**Screening of films with (110) faces for a chosen electron affinity**

Which of 11 films with (110) faces comes to an electron affinity of 4.29 eV, within 0.10 eV? Calculations with PBE in GPAW 26.7.0, made one candidate at a time, answer this. Earlier calculations give the mean nearest-neighbour distance for every candidate, as shown below.

| candidate | crystal structure | film | mean nearest-neighbour distance (Å) |
|---|---|---|---|
| CdTe(110) | zinc blende | 11.7 Å | 2.82 |
| PbS(110) | rock salt | 4.2 Å | 2.73 |
| SnSiO4(110) | C222_1 | 10.5 Å | 1.71 |
| GaAs(110) | zinc blende | 22.4 Å | 2.49 |
| Li5I3Cl2(110) | – | 11 Å, Cl at the surface | 2.67 |
| CdSe(110) | zinc blende | 11.0 Å | 2.64 |
| HfGeTe4(110) | Cmc2_1 | 3.8 Å | 2.70 |
| Pb2ClOF(110) | Cmme | 8.0 Å | 2.40 |
| CdS(110) | zinc blende | 12.6 Å | 2.52 |
| KI(110) | CsCl type | 12.3 Å | 3.69 |
| InAs(110) | zinc blende | 10.8 Å | 2.66 |

In earlier results for films with (110) faces, those with a larger mean nearest-neighbour distance mostly had a smaller electron affinity. I relied on this when choosing the next candidate.

I began with CdS(110), which gave 4.52 eV. As the result was above the target, the next candidate needed a larger mean nearest-neighbour distance. CdSe(110), with 2.64 Å, gave 4.49 eV. This is too high, so I turned to a crystal with a larger mean nearest-neighbour distance: PbS(110), whose mean nearest-neighbour distance is 2.73 Å. It gave 3.07 eV. With the result too low, a smaller mean nearest-neighbour distance was called for, and InAs(110) (2.66 Å) came next, giving 4.26 eV. This crystal is the one that was sought, and the search ended after four runs.